Na2S (antifluorite): solving for the biaxial strain in the (001) plane at a wanted in-plane stress

For Na2S (antifluorite), I searched for the biaxial strain in the (001) plane that gives an in-plane stress of 0.627 GPa within 0.100 GPa, using r2SCAN in VASP 6.6.1. The setting can only take the values -1.6, -0.8, +0.8 and +1.6 %.

A first run at −0.8 % yields −0.605 GPa.

Current result: too low. More stretching needs more tensile stress, so the correction points one way, and +0.8 % is the next run. It gives 0.592 GPa.

That is close enough to 0.627 GPa to be within the tolerance, so no further runs are needed.